**Following the in-plane stress of AlB3N4 (P-4m2) as the biaxial strain in the (110) plane changes, up to the target value**

The question here is at which biaxial strain in the (110) plane the in-plane stress of AlB3N4 (P-4m2) reaches 19.872 GPa, within 2.000 GPa, and we answer it with SCAN calculations in VASP. Keep in mind, though, that runs are possible at -3, -1.5, +1.5 and +3 % and nowhere in between.

The first run is at -1.5 %, and it comes out at -10.870 GPa. The value so far is too low, and since more stretching needs more tensile stress, the next setting to try is +3 %, which gives 18.706 GPa. That is within the tolerance of the target, so the search stops here.